Selecting from crystals that contain scandium by Young's modulus

We seek, among 10 crystals that contain scandium, a crystal whose Young's modulus is 50 GPa to within 10 GPa. Each candidate is calculated in turn using PET-OMat-S in UPET.

The volume per atom of each candidate is known from earlier calculations and is listed below.

```
candidate	volume per atom (Å³)
Ca4Sc2Mn2O11 (P4/mmm)	12.367
ScPd5 (F-43m)	16.745
Sc3Al2InN6 (Cm)	10.837
ScIn3N4 (Pm-3m)	12.706
ScGa2N3 (P3m1)	12.747
YScSi (I4/mmm)	22.818
Sc2Zr4GaTe2 (Amm2)	21.909
ScCdSi (P-6m2)	19.355
ScAlBi2 (R3m)	36.037
Sc3AlIn2N6 (C2/m)	11.563
```

For crystals that contain scandium, earlier results indicate that the Young's modulus is mostly lower where the volume per atom is larger. The choice of candidates follows this trend.

For Sc3AlIn2N6, the first candidate, the calculation gives 292 GPa.

The result exceeds the target. We therefore choose ScAlBi2, whose volume per atom is larger (36.037 Å³), and obtain 18 GPa.

This is too low, so a crystal with a smaller volume per atom is tried next: Sc2Zr4GaTe2, whose volume per atom is 21.909 Å³. It gives 126 GPa.

This result is too high. A crystal with a larger volume per atom is tried next. That is YScSi, with a volume per atom of 22.818 Å³. It gives 113 GPa.

The search stops here after four runs. The rule and the data collected up to this point place the volume per atom of the wanted crystal between 22.818 Å³ and 36.037 Å³, and none of the remaining candidates falls in that range. Of all results, ScAlBi2's value of 18 GPa came closest.